# Locating the biaxial strain in the (001) plane at which YIn3 (Cu3Au type) reaches a set volume per atom

Target: a volume per atom of 24.13 Å³ for YIn3 (Cu3Au type), give or take 0.02 Å³. The setting to find is the biaxial strain in the (001) plane. Calculations are done with PBEsol in the unnamed plane-wave code. The available settings are -0.5, 0, +0.5 and +1 %. There are no runs at any other setting.

The first calculation, at 0 %, yields 23.79 Å³.

Current value: too low. The physics says that stretching a crystal usually gives it more volume, so the next setting is +1 %, and it yields 24.12 Å³.

That meets the target of 24.13 Å³ within the tolerance, which ends the search.